Calculations with PBEsol in the unnamed code were used to find at which biaxial strain in the (001) plane the c-axis phonon-limited resistivity at 300 K of Ir (fcc) came to 6.03 μΩ cm, within 0.10 μΩ cm. The settings open to the runs were limited to -3, -1.5, +1.5 and +3 %.

A first run was made at +1.5 %, giving 4.99 μΩ cm. The value was below the target. With only one run the direction was unknown, so a second run followed at +3 %, giving 6.02 μΩ cm. This met the target within the tolerance. In all, two runs were made.